The search covers 12 films with (11-20) faces that contain phosphorus. Electron affinity is calculated successively with PBEsol in GPAW until a value within 0.040 eV of 4.112 eV is found.

Earlier calculations give the following band gap for each candidate.

```
candidate        crystal structure    film  band gap (eV)
AlIn2P3(11-20)                P3m1   4.1 Å           1.95
AlGaInP3(11-20)               P3m1   7.9 Å           1.31
K4ZnAsP(11-20)                 R3m  14.1 Å           0.48
ScInPN(11-20)                  R3m   5.6 Å           0.97
GeSnPCl(11-20)                 R3m   3.9 Å           0.62
InP(11-20)                wurtzite   4.1 Å           1.93
AlIn2P2N(11-20)               P3m1   3.8 Å           1.83
In3AsPN(11-20)                P3m1   8.0 Å           0.61
AlGaSbP(11-20)                 R3m   4.1 Å           1.69
MgGeAsP(11-20)                 R3m   8.0 Å           0.35
Cd2PI(11-20)                   R3m   6.5 Å           1.60
AlInSbP(11-20)                 R3m   4.3 Å           1.57
```

Earlier results for films with (11-20) faces that contain phosphorus show that those with a larger band gap mostly have a smaller electron affinity. This guides the choice of candidates.

For AlIn2P2N(11-20), the first candidate, the calculation gives 3.799 eV. The result falls short of the target. The next choice, AlInSbP(11-20), has a smaller band gap of 1.57 eV and gives 3.747 eV. The result for AlInSbP(11-20) moved away from the target, contrary to the rule of thumb. Band gap is therefore not the only factor. Since the value is below the target, AlGaInP3(11-20) is chosen for its smaller band gap (1.31 eV). Result: 4.118 eV. The crystal sought has been found, after three runs.